For ScAlN2 (P3m1), the distance to the site's neighbours depends on share of Al replaced by Si. Which value gives 1.8248 Å, within 0.0006 Å? PBE calculations in VASP decide. We may pick from 0, 11.11, 16.67 and 25 %. No other setting can be run.

We start at 16.67 %. The result is 1.8236 Å.

Too low, then. With one run, the direction is not yet clear. We try 25 % next and get 1.8229 Å.

By a straight line through the last two points, the target lies at about 2.4 %. The run at 0 %, the nearest setting, gives 1.9674 Å.

Between 0 % and 16.67 % the target is crossed. So the next run is at 11.11 %. It gives 1.8251 Å.

This is within the tolerance. The search ends.